### Locating a required mean nearest-neighbour distance among crystals that contain boron

Among 11 crystals that contain boron, we seek a mean nearest-neighbour distance of 1.7620 Å, within 0.0200 Å. Each trial is one PBE calculation in CP2K. Each candidate's mean atomic mass is available from the start:

| candidate | structure | mean atomic mass (u) |
|---|---|---|
| Ga2B2Sb2AsP | Pm | 63.8 |
| AlB2SbP2 | P3m1 | 38.7 |
| BN | rock salt | 12.4 |
| Al2InBAs4 | P3m1 | 59.9 |
| Ca3BPO3 | P6_3/mmc | 26.3 |
| NbB | Cmcm | 51.9 |
| OsB2 | Pmmn | 70.6 |
| LaCo2B2 | I4/mmm | 55.7 |
| ScAl2BN4 | P-42m | 20.7 |
| B3Sb2P | I-4m2 | 51.2 |
| AgSiB | P6_3/mmc | 48.9 |

Earlier results for crystals that contain boron show that a higher mean atomic mass mostly goes with a larger mean nearest-neighbour distance. This guides the choice.

The first candidate is Ga2B2Sb2AsP, with a mean nearest-neighbour distance of 2.2564 Å.

Since the value is too high, ScAl2BN4 follows, its mean atomic mass being lower at 20.7 u. It yields 1.7827 Å.

A linear estimate places the target at about 18.8 u in mean atomic mass. Of the remaining crystals, BN (12.4 u) is nearest. Result: 1.7547 Å.

This is the one looked for. It agrees with 1.7620 Å within the tolerance.